## Finding the pressure that gives CdPbS2 (P3m1) the wanted density

Here we search for the pressure that gives CdPbS2 (P3m1) a density of 5.46 g/cm³, within 0.01 g/cm³. Each run is a calculation with CHGNet 0.3.0 in the chgnet package. We can only run the calculations at the following settings: 0, 0.5, 1, 1.5 and 2 GPa. Values in between are not available.

The calculation at 0 GPa comes first and gives 5.33 g/cm³. The value so far is too low. Since pressure raises the density, the next run uses 0.5 GPa, and it gives 5.40 g/cm³. A straight line through the last two runs reaches the target at about 0.93 GPa. The nearest setting available is 1 GPa, and it gives 5.46 g/cm³. Good, that lies within the tolerance of the target value. The search ends here.